A crystal with a specified maximum zone-centre phonon frequency without LO shift from among crystals of three elements

Calculations with MACE 0.3.16 at the MACE-MPA-0 level were carried out candidate by candidate to find which of 12 crystals of three elements has a maximum zone-centre phonon frequency without LO shift of 158 cm⁻¹ within 20 cm⁻¹.

The following table collects the mean nearest-neighbour distances of the candidates, which are known from earlier calculations.

| candidate | mean nearest-neighbour distance (Å) |
|---|---|
| ZnCd2S3 (P3m1) | 2.462 |
| TiTa2Si6 (C222) | 2.564 |
| Co2NiPt (R3m) | 2.500 |
| NiPd3Si8 (Pmmm) | 2.428 |
| GeTeSe4 (Cmmm) | 2.660 |
| Ti4SiGe3 (Cm) | 2.572 |
| Hf4TiO10 (C2/m) | 2.143 |
| AlGaO3 (R-3c) | 1.854 |
| Si5Sn2C (Cmm2) | 2.197 |
| AlNi2Si (P4/mmm) | 2.464 |
| NbVC2 (P4/mmm) | 2.174 |
| HfIrAs (half-Heusler) | 2.654 |

For crystals of three elements, earlier results indicate that the maximum zone-centre phonon frequency without LO shift is mostly lower where the mean nearest-neighbour distance is larger. We use this to guide the choice.

We began with Co2NiPt, whose maximum zone-centre phonon frequency without LO shift comes out as 246 cm⁻¹.

The value lies above the target, and the next candidate, HfIrAs, has a larger mean nearest-neighbour distance of 2.654 Å. It yields 165 cm⁻¹.

With this result, the search has found the crystal it was looking for, after two runs.